For Mg2SeS (P-4m2), we look for the strain along [100] under uniaxial stress that brings the minimum direct gap to 2.564 eV, allowing a deviation of 0.006 eV, and we do so by running LDA calculations in FLEUR MaX-R8.1. All crystal structures had first been relaxed with HSE06, and the calculations were then carried out on those structures. We should keep in mind that runs are possible only at -3, -2, -1 and 0 %.

Starting at 0 %, we obtain 2.599 eV.

A value that is too high at an end of the range tells us which way to go, since settings exist on one side only. The next step is -1 %, and this run gives 2.565 eV.

This meets the target of 2.564 eV within the tolerance, which brings the search to an end.